This brief looks among 14 films with (100) faces for one with an ionisation energy of 5.8 eV, with a tolerance of 0.1 eV. Runs use HSE06@PBE in GPAW, one candidate at a time. The geometries come from an earlier relaxation with r2SCAN.

Earlier calculations give the band gap of each candidate:

| candidate | crystal structure | film | band gap (eV) |
|---|---|---|---|
| SiGe4(100) | C2/m | 17.2 Å, H-capped | 1.3 |
| CO2(100) | P4_12_12 | 4.0 Å | 6.9 |
| Si3Ge(100) | Pmn2_1 | 5.9 Å, H-capped | 2.9 |
| CsCSN(100) | Pnma | 7.9 Å | 5.0 |
| Ga2InAs2P(100) | Imm2 | 6.1 Å | 1.1 |
| InTlS2(100) | I4/mcm | 7.7 Å | 2.0 |
| Zn4TeSe2S(100) | I-42m | 14.2 Å | 1.4 |
| Al2GaSb2As(100) | Imm2 | 4.3 Å | 2.2 |
| AlGa2As3(100) | Imm2 | 8.0 Å | 1.8 |
| RbKS3(100) | Cmc2_1 | 11.0 Å | 2.5 |
| SrAgSF(100) | P4/nmm | 6.1 Å | 1.6 |
| RbAuI3(100) | C2/m | 5.9 Å | 1.4 |
| Al2B3As5(100) | C2 | 16.5 Å | 1.5 |
| SiGe2(100) | C2/m | 17.8 Å, H-capped | 1.3 |

Earlier results for films with (100) faces show that those with a larger band gap mostly have a higher ionisation energy. I use this to guide the choice. Starting with SrAgSF(100), I obtain 4.4 eV. The result is below the target. Next is Si3Ge(100), whose band gap is larger at 2.9 eV. It gives 5.5 eV. Below the target, so the next candidate should have a larger band gap. CsCSN(100), at 5.0 eV, gives 6.2 eV. The search closes without a hit. Aiming at 5.8 eV, I expected the wanted band gap to fall between 2.9 eV and 5.0 eV, following the results so far and the search rule. No candidate left untried falls in that range. My closest result was 5.5 eV, for Si3Ge(100).